We want the strain along [010] under uniaxial stress at which the uniaxial stress of GaInO3 (Cm) reaches -1.40 GPa, within 0.30 GPa. PET-OMat-S calculations in UPET 0.3.1 answer this. Our data set gives results at -1.5, -0.75, +0.75 and +1.5 % only.

At -1.5 % the calculation gives -2.73 GPa.

Our current result is too low. Because more stretching needs more tensile stress, we choose -0.75 % next. That run gives -1.32 GPa.

This lies within the tolerance of the target, so the search ends.

The runs bracket the target. Interpolation places exactly -1.40 GPa near -0.793 %.